Which of the crystals that contain molybdenum has the wanted formation energy?

Task: which of 10 crystals that contain molybdenum has a formation energy of -0.444 eV/atom, within 0.090 eV/atom? We calculate the formation energy with PBEsol in CP2K, one candidate at a time.

We already know the mean nearest-neighbour distance of every candidate from earlier calculations:

| candidate | mean nearest-neighbour distance (Å) |
|---|---|
| LiMoO2 (R-3m) | 2.069 |
| NbMo3 (Fm-3m) | 2.749 |
| Ru2MoCN2 (P3m1) | 2.039 |
| Ni2IrMoSi4 (Pm) | 2.378 |
| HfMoO5 (Pm) | 1.875 |
| HfMoN2 (P-3m1) | 2.209 |
| RuMo (WC type) | 2.719 |
| W3Mo (Ama2) | 2.584 |
| Na2MoO4 (spinel) | 1.961 |
| HfVMo2N4 (Pmm2) | 2.114 |

We use a trend from earlier results. In crystals that contain molybdenum, a larger mean nearest-neighbour distance usually comes with a higher formation energy.

The search begins with W3Mo, which gives 0.100 eV/atom. The result is too high. Next comes a crystal with a smaller mean nearest-neighbour distance. We take Ni2IrMoSi4 (2.378 Å) and get -0.453 eV/atom. This is the crystal we were looking for.